This section records a search for the pressure at which the lattice parameter a of NiCuPdSn (F-43m) equals 6.059 Å to within 0.004 Å. All runs used PET-OMAD-S in UPET 0.3.1. My runs can be set up at 0, 2.5, 5 and 7.5 GPa and nowhere else.

A first calculation at 0 GPa gives 6.088 Å.

So far the value is too high. Since pressure usually shortens the lattice parameters, I moved to 2.5 GPa, which gives 6.057 Å.

That is close enough to 6.059 Å. The search ends at 2.5 GPa, with 6.057 Å.